We calculate the maximum zone-centre phonon frequency without LO shift of 8 crystals of space group P3m1 one by one with AM05 in SIESTA 5.4.2 until one lands within 9.00 cm⁻¹ of 330.69 cm⁻¹.

We already know the volume per atom of each candidate from earlier calculations, listed here.

| candidate | volume per atom (Å³) |
|---|---|
| MgSiP2 | 21.6 |
| Zn3SnO4 | 13.4 |
| ZnCdO2 | 14.0 |
| MgHg2Te3 | 35.5 |
| MgSiSb2 | 31.2 |
| MgSiAs2 | 24.5 |
| CdZnS2 | 22.4 |
| Zn2HgS3 | 21.8 |

Among crystals of space group P3m1, those with a larger volume per atom mostly have a lower maximum zone-centre phonon frequency without LO shift, according to earlier results. We use this to choose the next candidate.

The search begins with CdZnS2. Its maximum zone-centre phonon frequency without LO shift comes out at 321.19 cm⁻¹.

Below target. Next comes Zn2HgS3, with a smaller volume per atom (21.8 Å³), and the result is 331.03 cm⁻¹.

This crystal meets the target of 330.69 cm⁻¹, so the search ends after two runs.